Looking through crystals of space group Amm2 for a suitable effective hole mass

The task is to find which of 10 crystals of space group Amm2 comes to an effective hole mass of 0.6 mₑ, allowing 0.1 mₑ. The candidates are calculated with r2SCAN in VASP, one at a time.

The table below lists the minimum direct gap of each candidate, taken from earlier calculations.

\begin{tabular}{lr}
\hline
candidate & minimum direct gap (eV) \\
\hline
SiPbO3 & 1.814 \\
MgCd3Te4 & 1.515 \\
Si15Ge & 0.891 \\
GaIn3P4 & 0.970 \\
RbScHf2O6 & 4.147 \\
KYTi2O6 & 3.119 \\
KYZr2O6 & 4.634 \\
AlGa2InP4 & 1.734 \\
KYHf2O6 & 5.006 \\
HfSi3C4 & 1.951 \\
\hline
\end{tabular}

Among crystals of space group Amm2, a larger minimum direct gap has mostly been found together with a larger effective hole mass in earlier results, so this helped decide which candidate to try next.

The search starts with AlGa2InP4, which gives 0.3 mₑ.

This is too low, so the next candidate has a larger minimum direct gap: HfSi3C4, with 1.951 eV. It gives 1.4 mₑ.

This is too high, so the next candidate has a smaller minimum direct gap: SiPbO3, with 1.814 eV. It gives 0.4 mₑ.

Taking the results so far together with the rule that guided the search, the crystal we were looking for should have a minimum direct gap between 1.814 eV and 1.951 eV. None of the remaining candidates falls in that range, so the search ends here without a match. The closest result was that of SiPbO3, at 0.4 mₑ.